For GaP (wurtzite), we searched for the strain along [1-100] under uniaxial stress that brings the band gap to 1.269 eV, allowing a deviation of 0.008 eV, using PW91 as implemented in FLEUR. We used structures that had previously been relaxed with PBEsol. Runs are available at 0, +0.5, +1 and +1.5 % and at no other settings.

Our first calculation was done at +0.5 %. It yields 1.322 eV.
This is too high, and a single run does not tell us which way to go, so we made a second run at 0 %. It gives 1.374 eV.
A straight line through the last two runs reaches the target at about +1.01 %. The nearest available setting is +1 %, which gives 1.268 eV.
The result falls within the tolerance, so this setting is the one we keep.